# How biaxial strain in the (001) plane controls the band gap of Sn2P2O7 (P2_1/c)

We look for the biaxial strain in the (001) plane that gives Sn2P2O7 (P2_1/c) a band gap of 4.200 eV, to within 0.004 eV. Each run is an HSE06@PBE calculation in GPAW 26.7.0. The geometry was not relaxed here. That step used PBEsol beforehand. Only a limited set of settings is available. It consists of -1.5, -1, -0.5 and 0 %.

The search begins at 0 %, with a result of 4.224 eV. At the end of the range, the first run gave a value that is too high. That leaves settings on one side only. Next is -1 %, which gives 4.164 eV. By a straight line through the last two points, the target lies at about -0.40 %. The run at -0.5 %, the nearest setting, gives 4.197 eV. The result matches 4.200 eV within the tolerance. We stop here.